### Finding the pressure that gives BaSe (rock salt) a target band gap

This section searches for the pressure at which BaSe (rock salt) has a band gap of 2.670 eV, within 0.009 eV. The runs use HSE06@PBE in GPAW 26.7.0. The geometries come from an earlier relaxation with PBEsol. Results are available for 0, 1, 2 and 4 GPa, and nowhere in between.

Starting at 0 GPa gives a value of 2.712 eV.
A first run at the edge of the range gave a value that was too high. Because settings remain on one side only, 2 GPa is tried next. It gives 2.619 eV.
A straight line through the last two runs reaches the target at about 0.9 GPa. The nearest available setting is 1 GPa, which gives 2.665 eV.
Since this lies within the tolerance of the target, no further runs are needed.